So, for MnFeNi2 (Pmmm): which biaxial strain in the (100) plane brings its strain normal to the plane to 0.819 %, to within 0.200 %? We'll work it out with PET-OMat-S, using UPET 0.3.1. The runs are limited to -2, -1, +1 and +2 %, with nothing in between.

At −2 %, the result is 1.608 %. The value so far is too high, and we know that a crystal that is stretched in a plane usually gets thinner across it. That points us to +1 %, which gives −0.764 %. A straight line through the last two runs hits the target at about −1.0 %. The nearest setting we can use is −1 %, which gives 0.752 %. So we're within the tolerance, and that ends the search.